## The mean nearest-neighbour distance of RuO2 (rutile) as a function of share of Ru replaced by Ir

For RuO2 (rutile), the share of Ru replaced by Ir is sought at which the mean nearest-neighbour distance equals 1.9437 Å within a tolerance of 0.0010 Å. The mean nearest-neighbour distance is calculated with vdW-DF3-opt2 using Quantum ESPRESSO. Calculations are available only at 0, 25, 50, 75 and 100 %.

At 75 %, the starting point, the calculation gives 1.9616 Å.
The value is too high, and one run alone does not indicate the direction of change. A second run at 25 % is therefore made, giving 1.9481 Å.
On a linear estimate from the last two points, the target would be met at about 9 %. A run at 0 %, the nearest setting available, gives 1.9433 Å.
This lies within the tolerance, and no further runs are required.